At what biaxial strain in its plane does MgCdCl4 (single layer) get a minimum direct gap of 4.349 eV, within 0.004 eV? Calculations with PBEsol in VASP answer that. The available runs are at -0.75, 0, +0.75 and +1.5 %, and computing at any other setting was not possible.

I began at 0 % and got 4.334 eV.

Since the value is too low and a single point gives no direction, I tried −0.75 % next, which gives 4.351 eV. Close enough: the result is within tolerance, and two runs were needed in total.